Finding the right pressure for the lattice parameter b of Na4IrRuO6 (C2)

We looked for the pressure that brings the lattice parameter b of Na4IrRuO6 (C2) to 9.3244 Å, with a tolerance of 0.0090 Å, using PBEsol in VASP. The calculations could be done at 0, 2, 4 and 6 GPa only.

We started at 2 GPa and got 9.3412 Å. Our current value is too high. From physics we expect that pressure usually shortens the lattice parameters. Following that, we chose 6 GPa, and it gave 9.2536 Å.

The runs at 2 GPa and 6 GPa enclose the target. At 4 GPa, between them, the result is 9.2958 Å. So the search ends without a match. The results for the neighbouring settings 2 GPa and 4 GPa bracket 9.3244 Å, but both are outside the tolerance. We report 2 GPa, which is closest with 9.3412 Å. A straight-line estimate between the two gives about 2.7 GPa.